The share of Pt replaced by Ni that gives TiPtGe (half-Heusler) a chosen longitudinal speed of sound

For TiPtGe (half-Heusler), the longitudinal speed of sound depends on share of Pt replaced by Ni. The aim is a value of 6.0 km/s, within 0.1 km/s. The calculations are done with r2SCAN in the unnamed plane-wave code. The settings at which a calculation may be performed are restricted to 0, 25, 50, 75 and 100 %.

The first run is at 50 %. It gives 5.6 km/s. This is too low. One run does not show which way to go. So the second run is at 75 %. It gives 6.0 km/s. The target is 6.0 km/s, and this is within the tolerance. We stop here.